### Which of the crystals of space group P6_3mc has the bulk modulus we want

Our task is to find, among 13 crystals of space group P6_3mc, a crystal with a bulk modulus of 94.50 GPa, within 7.00 GPa. Each candidate gets its own PBE calculation in the unnamed plane-wave code.

We know the volume per atom of every candidate from earlier calculations. The table shows them.

| candidate | volume per atom (Å³) |
|---|---|
| ScGa2N3 | 12.7 |
| MoC | 12.0 |
| ScNbInC | 17.0 |
| SiC | 10.5 |
| TiNbAlC | 14.3 |
| WC | 12.8 |
| CdS | 26.0 |
| TaSiC2 | 12.4 |
| SnC | 16.4 |
| ZrSiC2 | 13.5 |
| ZnO | 12.3 |
| HfSiC2 | 13.3 |
| HgS | 26.9 |

If we look at earlier results for crystals of space group P6_3mc, a larger volume per atom mostly comes with a lower bulk modulus. We choose the next candidate with that in mind.

First up is WC. It comes out at 253.45 GPa.

That is too high, so we pick a crystal with a larger volume per atom: CdS, at 26.0 Å³, which gives 53.39 GPa.

That lands too low. We choose ScNbInC, which has a smaller volume per atom of 17.0 Å³, and get 119.25 GPa.

We stop the search at this point. Every result so far, read together with the search rule, points to a volume per atom from 17.0 Å³ to 26.0 Å³. None of the remaining candidates sits in that interval. Of everything we computed, ScNbInC comes closest with 119.25 GPa.